The lattice parameter a of LaIr3 (R-3m) as a function of pressure: locating a target value

The aim here is to find the pressure at which the lattice parameter a of LaIr3 (R-3m) comes to 5.3386 Å, within 0.0070 Å. Each step is a PET-OMat-S calculation run in UPET. Calculations are available only at 0, 4, 8, 12 and 16 GPa, so the answer has to be one of these settings.

We begin at 0 GPa and obtain 5.4139 Å.
8 GPa is the next choice: the value is too high, and pressure usually shortens the lattice parameters. It yields 5.3390 Å.
This is within the tolerance, so the search ends here.